# Screening of crystals of space group P6_3/mmc for a target heat capacity at 300 K

Calculations with PET-OMAD-S in UPET were run one candidate at a time to find which of 15 crystals of space group P6_3/mmc gives a heat capacity at 300 K of 25.7 J/(K·mol of atoms) within 0.2 J/(K·mol of atoms). The mean atomic mass was known for each candidate in advance:

```json
[
  {"candidate": "OsB2", "mean atomic mass (u)": 71},
  {"candidate": "LiNbS2", "mean atomic mass (u)": 41},
  {"candidate": "GaInO3", "mean atomic mass (u)": 47},
  {"candidate": "Au", "mean atomic mass (u)": 197},
  {"candidate": "Ag", "mean atomic mass (u)": 108},
  {"candidate": "BaAgSb", "mean atomic mass (u)": 122},
  {"candidate": "InAuO2", "mean atomic mass (u)": 86},
  {"candidate": "KNbS2", "mean atomic mass (u)": 49},
  {"candidate": "BaAgAs", "mean atomic mass (u)": 107},
  {"candidate": "Li3P", "mean atomic mass (u)": 13},
  {"candidate": "GaAuO2", "mean atomic mass (u)": 75},
  {"candidate": "BaLiAs", "mean atomic mass (u)": 73},
  {"candidate": "Ge", "mean atomic mass (u)": 73},
  {"candidate": "NaNbS2", "mean atomic mass (u)": 45},
  {"candidate": "SrCuP", "mean atomic mass (u)": 61}
]
```

For crystals of space group P6_3/mmc, earlier results indicated that the heat capacity at 300 K was mostly higher where the mean atomic mass was higher. The search made use of this.

Run one was done for SrCuP and gave 23.7 J/(K·mol of atoms). Too low. The next candidate, InAuO2, had a higher mean atomic mass (86 u) and gave 20.6 J/(K·mol of atoms). InAuO2 did not follow the rule of thumb: its result moved away from the target. The mean atomic mass alone was therefore not decisive, and further candidates were calculated. Since the value fell short of the target, Au was chosen for its higher mean atomic mass of 197 u. The result was 25.7 J/(K·mol of atoms). The result met the target of 25.7 J/(K·mol of atoms) within the tolerance, so this was the crystal being sought.